# A hunt through crystals of space group P-6 that contain nitrogen for a given elastic constant C12

There are 8 crystals of space group P-6 that contain nitrogen to choose from. We want one with an elastic constant C12 of 159 GPa, give or take 2 GPa. Each candidate is calculated in turn with PBE in the unnamed plane-wave code.

Past calculations have worked out the formation energy for each of these crystals. The table below collects them.

```
candidate  formation energy (eV/atom)
Ge3Sn3N8                        0.220
Ti3Sn3N8                       −0.457
Hf3Sn3N8                       −0.540
Zr3Si3N8                       −1.054
Si3Ge3N8                       −0.520
Ti3Si3N8                       −1.102
Hf3Si3N8                       −1.096
Zr3Sn3N8                       −0.507
```

A rule of thumb guides the next pick. In earlier results for crystals of space group P-6 that contain nitrogen, those with a higher formation energy mostly have a lower elastic constant C12.

For Hf3Si3N8, the first candidate, the elastic constant C12 is 151 GPa. That falls short. Next is Ti3Si3N8, whose formation energy is lower at −1.102 eV/atom. The calculation yields 160 GPa. That matches the target of 159 GPa. The search ends here, after two runs.